**Adjustment of pressure to obtain a prescribed density for MgPbSe2 (I4/mcm)**

The pressure at which the density of MgPbSe2 (I4/mcm) equals 6.9 g/cm³ within 0.1 g/cm³ is sought. Calculations are carried out with PBE in CP2K. Runs are restricted to the settings 0, 1, 2 and 4 GPa.

The search is started at 1 GPa, where 6.5 g/cm³ is found. The value obtained so far is too low. Since pressure raises the density, the next run is made with 4 GPa, which gives 6.9 g/cm³. With this result inside the tolerance, the search is complete after two runs.